Matching a target bulk modulus among crystals of space group P3m1

Which of 15 crystals of space group P3m1 has a bulk modulus of 16.1 GPa, within 1.0 GPa? The bulk modulus is calculated for one candidate at a time with rev-vdW-DF2 in VASP.

Earlier calculations give the mean nearest-neighbour distance for each candidate. They are listed below.

| candidate | mean nearest-neighbour distance (Å) |
|---|---|
| Al2TeSe | 2.57 |
| GeIBr | 2.90 |
| TiWSe2S2 | 2.46 |
| AlSnPS | 2.45 |
| CdPb2Br6 | 2.97 |
| Ag2PbSbI | 2.87 |
| CdIBr | 2.89 |
| TiSeS | 2.46 |
| ZrSeS | 2.61 |
| GeSeS | 2.49 |
| SnSeS | 2.66 |
| HfSeS | 2.59 |
| In2TeSe | 2.77 |
| ZrHfS4 | 2.55 |
| PtTeO | 2.43 |

The candidates are crystals of space group P3m1. In earlier results for such crystals, a larger mean nearest-neighbour distance mostly went with a lower bulk modulus. This rule guides the search. The first calculation, for PtTeO, gives 109.6 GPa. The value is too high. So the next pick is GeIBr, whose mean nearest-neighbour distance is larger, at 2.90 Å. It gives 18.3 GPa. That is too high. The next candidate has a larger mean nearest-neighbour distance. It is CdPb2Br6, at 2.97 Å, and it gives 16.5 GPa. This crystal matches the target. The search ends after three runs.